Finding the biaxial strain in its plane that gives ZrHf2Se6 (single layer) a desired band gap

Using VASP 6.6.1 with PBEsol, we looked for the biaxial strain in its plane at which ZrHf2Se6 (single layer) attains a band gap of 0.40 eV, accepting results within 0.04 eV. Runs are available at -3, -1.5, 0, +1.5 and +3 % and at no other settings.

At +1.5 %, the starting point, the result is 0.57 eV.

The value lies above the target. With only one point we cannot tell the direction, so we tried -1.5 % next and obtained 0.17 eV.

A straight line through the last two runs reaches the target at about +0.2 %. The nearest available setting is 0 %, which gives 0.38 eV.

This meets the target of 0.40 eV within the tolerance, which concludes the search.